The target is a mean nearest-neighbour distance of 2.377 Å for CoPd3Si2Ge2 (Pm), within 0.001 Å, and the variable to adjust is the pressure. Each run was a calculation with r2SCAN in GPAW. It should be said that runs could only be carried out at 0, 3, 6 and 9 GPa, and no intermediate settings were considered.

At 0 GPa, the first calculation gives 2.397 Å. It is known that pressure usually brings the atoms closer together. As the result up to this point was too high, this pointed towards 6 GPa, which gave 2.377 Å. This is close enough to 2.377 Å to meet the tolerance, and so the search ended.